Finding the pressure at which NbAlO4 (P-4m2) has the desired minimum direct gap

Calculations with PBE, run in VASP, are used to find the pressure that gives NbAlO4 (P-4m2) a minimum direct gap of 2.239 eV within 0.009 eV. Calculations are possible at 0, 5, 10 and 20 GPa and at no other settings.

A first run is made at 0 GPa. It gives 2.190 eV. The first value, obtained at the extreme setting, falls short of the target. Only one side is left open, and the next run, with 10 GPa, gives 2.285 eV. From a straight line through the last two points, about 5.2 GPa is expected to meet the target. The nearest setting is 5 GPa, and it gives 2.240 eV. The result lies within the tolerance of the target value, so the search is complete after three runs.